Tuning the mean nearest-neighbour distance of AlGaCu2O4 (P-3m1) through the strain along [0001] under uniaxial stress

To find the strain along [0001] under uniaxial stress at which AlGaCu2O4 (P-3m1) attains a mean nearest-neighbour distance of 1.9001 Å, within 0.0020 Å, we performed a series of PBEsol calculations with VASP. Since runs are possible only at -1, 0, +1 and +2 %, the answer is restricted to these values.

At 0 %, the initial run gives 1.8751 Å. It is known that stretching a crystal usually moves its atoms apart. As the current result was too low, this pointed to +2 % as the next setting, and the run there gave 1.8997 Å. This value lies within the tolerance, so the search was complete after two runs.